# Tuning the band gap of Si2GeSnO8 (P1) by strain along [001] under uniaxial stress

For Si2GeSnO8 (P1), the band gap should reach 2.989 eV, give or take 0.006 eV. The setting varied is the strain along [001] under uniaxial stress, and each run uses PBE+D3(BJ) in GPAW. Each crystal structure had first been relaxed with PBE, and these calculations build on that. Runs are available only at the following settings: -0.8, 0, +0.8 and +1.6 %.

At +0.8 %, the starting point, the result is 2.915 eV. Since the result lies below the target and one run says nothing about the trend, a second run is made at -0.8 %. It yields 2.989 eV. This is close enough to 2.989 eV, so no further runs are needed.